Volume per atom of KSrCO3F (P-6m2) as a function of biaxial strain in the (0001) plane

Below, the biaxial strain in the (0001) plane is varied for KSrCO3F (P-6m2) until its volume per atom lies within 0.040 Å³ of 15.165 Å³. The calculations were done in GPAW 26.7.0 with r2SCAN. Calculations are available only at the following settings: -3, -2, -1 and 0 %.

The search begins with a run at 0 %. The result is 15.962 Å³. At this point the result is too high. It is known that stretching a crystal usually gives it more volume. The search therefore continues with -1 %, and the value becomes 15.701 Å³.

From a linear estimate based on the last two runs, the target should lie at about -3.1 %. Running at -3 %, the closest available setting, gives 15.190 Å³. Since this is within the tolerance, the search is complete.

Here are all the runs from this section, in the order they were made.

\begin{tabular}{lr}
\hline
strain (\%) & volume per atom (Å³) \\
\hline
0 & 15.962 \\
-1 & 15.701 \\
-3 & 15.190 \\
\hline
\end{tabular}